Strain along [0001] under uniaxial stress required for a target mean nearest-neighbour distance in Al2O3 (R3m)

To find at which strain along [0001] under uniaxial stress the mean nearest-neighbour distance of Al2O3 (R3m) comes to 1.874 Å, within 0.001 Å, we ran calculations with PBEsol in Quantum ESPRESSO. The available settings are limited to -2.4, -1.2, 0, +1.2 and +2.4 %, and no runs are possible between or beyond them.

A first run at 0 % gives 1.865 Å. The value so far is too low. Since stretching a crystal usually moves its atoms apart, the next run moves to +2.4 %, which gives 1.874 Å. That result is close enough to 1.874 Å, and the search stops.